For SiC (zinc blende), the biaxial strain in the (111) plane is sought at which the strain normal to the plane amounts to −0.37 %, with a tolerance of 0.04 %. Calculations with PBE in Quantum ESPRESSO 7.5 serve to find it. The settings open to calculation are restricted to -2, -1, +1 and +2 %.

At −2 %, the first run yields 0.41 %. Because the current result is too high and a crystal that is stretched in a plane usually gets thinner across it, the search proceeds to −1 %. The value found there is 0.20 %. From a straight line through the two most recent results, the target is expected at about +1.7 %. At +2 %, the closest setting available, −0.38 % is obtained. With this result the target of −0.37 % is reached within the tolerance, and the search is ended.